In this exercise we look among 11 crystals that contain germanium for one with a formation energy of -1.4855 eV/atom, within 0.0800 eV/atom. The formation energy is calculated for one candidate at a time with MACE-MPA-0 in MACE.

The following table shows the volume per atom for each candidate, as obtained in earlier calculations.

```
candidate            volume per atom (Å³)
ZnCu2GeSe2S2 (C2)                   20.79
Hf3Ge2 (P4/mbm)                     18.68
Si3Ge3Sn2 (Pc)                      25.06
Si2GeSnTe8 (P3)                     50.50
Pd4PtGe (P-6m2)                     15.58
HfIn2GeO7 (Cm)                      14.62
Cr3Ge (Pm-3n)                       12.07
Mg2Zn2Ge3SnO12 (R3)                 10.61
Ge5Sn7 (P3m1)                       30.17
Ge3PbO8 (C2/m)                      10.87
YMn6Ge4Sn2 (P-6m2)                  15.99
```

Earlier results for crystals that contain germanium show that those with a larger volume per atom mostly have a higher formation energy, and we use this to guide the choice of candidates.

We begin the search with Mg2Zn2Ge3SnO12, obtaining a formation energy of -1.9700 eV/atom. Too low. A crystal with a larger volume per atom should bring us closer, so we try YMn6Ge4Sn2 with 15.99 Å³, which gives -0.2240 eV/atom. A straight line through the last two results puts the target at a volume per atom of about 12.10 Å³. Of the candidates left, Cr3Ge is closest, at 12.07 Å³. It gives -0.1101 eV/atom. The result for Cr3Ge moved away from the target, against the rule of thumb, so the volume per atom is not all that counts. We continue the search. Since we are above the target, the next candidate should have a smaller volume per atom. We choose Ge3PbO8, whose volume per atom is 10.87 Å³, and get -1.5134 eV/atom. The search among the crystals is complete, since this one meets the target of -1.4855 eV/atom.